## A scan over the strain along [100] under uniaxial stress to reach a wanted transverse strain for BaZr2PbO6 (P4/mmm)

This search asks which strain along [100] under uniaxial stress gives BaZr2PbO6 (P4/mmm) a transverse strain of 0.5 %, within 0.1 %. The calculations are done with r2SCAN in VASP 6.6.1. Runs can be done at -2, -1, +1 and +2 %, but not at any setting in between or beyond.

The first run, at +2 %, gives −0.4 %. The value we have is too low, and we know that a crystal that is stretched in one direction usually shrinks across it. That points us to +1 %. This run gives −0.2 %. A straight line through the last two runs reaches the target at about −2.5 %. The nearest available setting is −2 %, which gives 0.5 %. That is close enough to the target of 0.5 %, so the search ends after three runs.